Selection of a crystal with a chosen band gap from crystals of space group C222 that contain oxygen

This search runs through 13 crystals of space group C222 that contain oxygen to find a band gap of 5.96 eV, allowing 0.20 eV. Calculations with PBEsol in CP2K are done for one crystal at a time. The structures used here are those obtained by relaxation with r2SCAN.

The candidates and their known mean atomic masses are listed here.

| candidate | mean atomic mass (u) |
|---|---|
| HfSn3O8 | 55 |
| Ti2NbMoO8 | 34 |
| HfSi3O8 | 33 |
| Ti2NbWO8 | 42 |
| Si2GeO6 | 25 |
| Si2SnO6 | 30 |
| Si2CO6 | 18 |
| TiSi2O6 | 22 |
| Ti2NbVO8 | 31 |
| ScNb2AlO8 | 32 |
| Zr3HfO8 | 48 |
| ZrHf2TiO8 | 52 |
| HfVIr2O8 | 62 |

Among crystals of space group C222 that contain oxygen, a higher mean atomic mass has mostly gone with a smaller band gap in earlier results. The choice of candidates follows this.

The first candidate is HfSn3O8. Its band gap comes out as 2.38 eV. A value below the target calls for a lower mean atomic mass. The choice is ScNb2AlO8, whose mean atomic mass is 32 u, and its result is 1.80 eV. The rule of thumb fails for ScNb2AlO8, whose result moved away from the target. The mean atomic mass is therefore only a partial guide, and the search continues. Since the value is too low, the search moves to a lower mean atomic mass. Si2CO6, with 18 u, gives 5.89 eV. This crystal fulfils the condition. The search ends after three runs.